Our question: at what pressure does the density of BaSrHf2O6 (Imm2) reach 8.301 g/cm³, within 0.040 g/cm³? We answer it with PBEsol calculations in the unnamed plane-wave code. The available settings are 0, 5, 10 and 20 GPa. No values in between can be computed here.

We begin with a run at 0 GPa. It returns 8.072 g/cm³. So far the value is too low. Since pressure raises the density, the search moves to 10 GPa. That run gives 8.527 g/cm³. From a straight line through the last two results, we expect the target near 5.0 GPa. The nearest setting on offer is 5 GPa. There we get 8.309 g/cm³. That meets the tolerance. No further runs are needed.